I wanted one of 10 crystals that contain aluminium with a band gap of 1.927 eV, within 0.100 eV. The candidates were calculated one by one with r2SCAN in VASP. The structures themselves come from an earlier relaxation with PBEsol, not with the method used here. The table lists the mean atomic mass of each candidate, which was known beforehand:

| candidate | structure | mean atomic mass (u) |
|---|---|---|
| Al5PtW2 | P4/mmm | 87 |
| GaAlP2 | Cm | 40 |
| NbAl | I4_1/amd | 60 |
| La2VAlO6 | P4/mmm | 45 |
| Al5InN6 | P2/m | 28 |
| AlIn2N3 | Cmc2_1 | 50 |
| LuYAl2O6 | P4/mmm | 41 |
| AlGaIn2As3P | Pm | 73 |
| Ca2AlCd2As | P-6 | 68 |
| AlBSbN | Pmm2 | 43 |

Earlier results for crystals that contain aluminium show that a higher mean atomic mass mostly goes with a smaller band gap, so that's a useful guide for picking the next candidate. Starting with AlGaIn2As3P, the calculated band gap is 1.014 eV. Since the result is below the target, I picked a crystal with a lower mean atomic mass, NbAl with 60 u, and got 0.000 eV. NbAl went in the opposite direction to what the mean atomic mass suggested, so the mean atomic mass is only a rough guide. Since the result is below the target, I picked a crystal with a lower mean atomic mass, GaAlP2 with 40 u, and got 1.897 eV. It's within the tolerance, so this is the one. Total: three runs.